At which strain along [001] under uniaxial stress does the maximum atomic spin moment of NbFePb2O6 (P4/mmm) reach 3.47 μB, within 0.01 μB? This section answers the question with PBE calculations in GPAW 26.7.0. The runs can only be made at the following settings: -2, -1, 0, +1 and +2 %.

At +1 %, the first run gives a value of 3.49 μB.

The result lies too high. One point alone does not show the trend, so we add a run at -1 %, which yields 3.43 μB.

From the last two runs, a linear estimate gives about +0.3 %. The run at 0 %, the nearest setting available, yields 3.47 μB.

This meets the tolerance, and the search finishes.